### Choosing pressure to set the mean nearest-neighbour distance of Sc2O3 (R-3c)

I search for the pressure that brings the mean nearest-neighbour distance of Sc2O3 (R-3c) to 2.069 Å ± 0.001 Å, calculating with MACE-MPA-0 in MACE. Available settings: 0, 2, 4 and 6 GPa. Calculations at other settings are not possible.

My first run is at 0 GPa. It gives 2.077 Å. The value so far is too high. Since pressure usually brings the atoms closer together, I moved to 4 GPa, which gives 2.061 Å. A linear estimate from the two latest runs gives about 2.0 GPa. The closest setting I can use is 2 GPa. It gives 2.069 Å. The value is close enough to 2.069 Å, so I end the search after three runs.

For reference, I give the full list of runs in the order in which they were carried out.

\begin{tabular}{lr}
\hline
pressure (GPa) & mean nearest-neighbour distance (Å) \\
\hline
0 & 2.077 \\
4 & 2.061 \\
2 & 2.069 \\
\hline
\end{tabular}